Selecting from crystals that contain tin by band gap

With WC in Quantum ESPRESSO 7.5, the band gap of 14 crystals that contain tin is calculated in turn to find one within 0.1 eV of 1.8 eV. The crystal structures come from an earlier relaxation with r2SCAN.

Known values of mean atomic mass for the candidates:

```
candidate      structure  mean atomic mass (u)
HgSn2C3N6           C2/m                  46.5
Fe2RuSn            F-43m                  82.9
GeSnO4            P2_1/c                  42.6
SnSiO4              P321                  35.1
BaSrHfSnO6         F-43m                  61.8
Si3Ge2SnN8            Pm                  32.9
Ti6AlSnC2          Fm-3m                  45.7
Co3Mo3Si2GeSn         Pm                  71.2
InAu6Sn            Fm-3m                 176.9
Ni4SiSn3              Pm                  77.4
SrAlSnH             P3m1                  58.6
SnO2                Pbcn                  50.2
LiMgPdSn           F-43m                  64.1
SiGe2SnO8            P-1                  35.0
```

Earlier results for crystals that contain tin show that those with a higher mean atomic mass mostly have lower values of band gap. This guides the choice.

The first result, for InAu6Sn, is 0.0 eV. The value is too low, so Fe2RuSn is tried next for its lower mean atomic mass of 82.9 u. It gives 0.0 eV. Too low. Moving to a lower mean atomic mass, the next candidate is Si3Ge2SnN8 (32.9 u), which yields 2.5 eV. The last two results, joined by a straight line, suggest a mean atomic mass of about 46.9 u. Among the rest, HgSn2C3N6 (46.5 u) is nearest. It gives 1.4 eV. Through the last two results, a straight line meets the target near a mean atomic mass of 41.6 u. GeSnO4, with 42.6 u, is closest of those left and gives 1.1 eV. GeSnO4 does not follow the rule of thumb: its result is further from the target. Other factors besides the mean atomic mass play a part, and the search continues. To raise the result, the next candidate needed a lower mean atomic mass. SiGe2SnO8, with 35.0 u, gave 1.8 eV. That meets the target of 1.8 eV, and the search stops after six runs.